Question: at which strain along [010] under uniaxial stress does the mean nearest-neighbour distance of NiPtSi2 (Pmc2_1) reach 2.2985 Å, within 0.0009 Å? Calculations with PBEsol in Quantum ESPRESSO are used to answer it. Only the following settings can be checked: -3.6, -2.4, -1.2 and 0 %.

The first run, at 0 %, gives 2.3163 Å.

At this stage the value is too high. Given that stretching a crystal usually moves its atoms apart, -1.2 % is the setting to try. It returns 2.3103 Å.

From the last two points, a linear estimate places the target at about -3.6 %. The run at -3.6 %, the closest setting, returns 2.2987 Å.

That is within tolerance of the target, so the search stops here.